The question here is at which pressure the lattice parameter c of WMoS4 (P-6m2) reaches 11.9709 Å, within 0.0500 Å. Calculations with PBE+D3(BJ) in GPAW 26.7.0 are used to answer it. Only the settings 0, 2, 4 and 6 GPa were available for the runs.

First, 0 GPa is tried, giving 12.0958 Å. It is known that pressure usually shortens the lattice parameters. With the present value too high, the next run therefore uses 4 GPa, which yields 11.6471 Å. The last two runs, joined by a straight line, place the target at about 1.1 GPa. At 2 GPa, the nearest setting to that, the result is 11.8284 Å. The search ends without a match. Between 0 GPa and 2 GPa, which are neighbours among the available settings, the result passes the target of 11.9709 Å, yet both values stay outside the tolerance. Of the two, 0 GPa comes closest, at 12.0958 Å, and linear interpolation places the target near 0.9 GPa.